Using SevenNet with SevenNet-l3i5, runs at several values of the share of Sn replaced by Ge are made until the lattice parameter a of SnO2 (rutile) is within 0.020 Å of 4.565 Å. Runs are available only at the following settings: 0, 25, 50, 75 and 100 %.

The search starts at 100 %, which gives 4.480 Å. Since the first value, taken at one end of the available settings, was too low, the remaining candidates all lie on a single side. Next comes 50 %, and it gives 4.677 Å. A linear estimate based on the last two runs suggests 78 %. Since 75 % is the nearest setting available, that is where the next run goes. It gives 4.577 Å. With 4.577 Å at 75 %, the target of 4.565 Å is met, after three runs in total.